Finding the pressure that gives SiH9C3Cl (P2_1/m) a chosen band gap

We want to find the pressure at which SiH9C3Cl (P2_1/m) has a band gap of 6.76 eV, to within 0.01 eV. The calculations are done with r2SCAN+D3(BJ) in the unnamed code. Keep in mind that calculations are possible at 0, 0.5, 1 and 1.5 GPa and at no other settings.

The starting point is 0.5 GPa, with a result of 6.60 eV.

The value is below the target. A single run does not show the direction, so we try 0 GPa next and obtain 6.47 eV.

From a linear estimate through the two most recent runs, the target should lie at about 1.12 GPa. The next run is at 1 GPa, the nearest available setting, and gives 6.71 eV.

Right direction, not far enough. A run at 1.5 GPa gives 6.77 eV.

Since this value is within the tolerance, we stop here, after four runs.